Tuning the mean nearest-neighbour distance of Si2GeC (Cm) through the pressure

For Si2GeC (Cm), we search for the pressure that gives a mean nearest-neighbour distance of 2.016 Å, within 0.004 Å, using PET-OMat-S as implemented in UPET 0.3.1. We compute this quantity only at 0, 4, 8 and 16 GPa.

We start at 0 GPa and obtain 2.054 Å. The value so far is too high. Since pressure usually brings the atoms closer together, the next run uses 4 GPa, which gives 2.033 Å. The straight line through the two most recent points crosses the target at roughly 7.2 GPa. Running at 8 GPa, as close as the settings allow, gives 2.015 Å. With this value inside the tolerance around the target of 2.016 Å, the search concludes.